The question addressed here is which of 15 crystals that contain boron has a minimum direct gap of 1.0 eV, within 0.2 eV. The minimum direct gap is calculated with r2SCAN+rVV10 in the unnamed code, one candidate at a time. For each candidate, the volume per atom has been obtained in earlier calculations. These values are as follows.

```
candidate          volume per atom (Å³)
ScBO3 (R-3c)                        9.9
BN (rock salt)                      5.3
AlBN2 (Pmm2)                       10.8
InB2N3 (Fmm2)                      10.8
Ga2B2AsN3 (Pmm2)                   14.2
Sc4InBAs6 (P3m1)                   24.3
In3BN4 (P3m1)                      13.2
InB3N4 (Imm2)                      11.1
Ga3B2P5 (R3m)                      16.6
AlB2N3 (R32)                        9.9
BSb (zinc blende)                  17.9
B6AsN5 (R32)                       10.6
GaBP2 (P-6m2)                      20.5
Al2B2AsN3 (Pmm2)                   13.9
GaAg2BS4 (I-4)                     18.5
```

Earlier results for crystals that contain boron show that those with a larger volume per atom mostly have a smaller minimum direct gap. This guides the choice of candidates.

The first candidate is AlBN2, whose minimum direct gap comes out as 3.3 eV.

The result lies above the target. Moving to a larger volume per atom, the next candidate is Ga3B2P5, at 16.6 Å³, and it gives 0.9 eV.

The result matches the target of 1.0 eV, so this is the crystal that was looked for.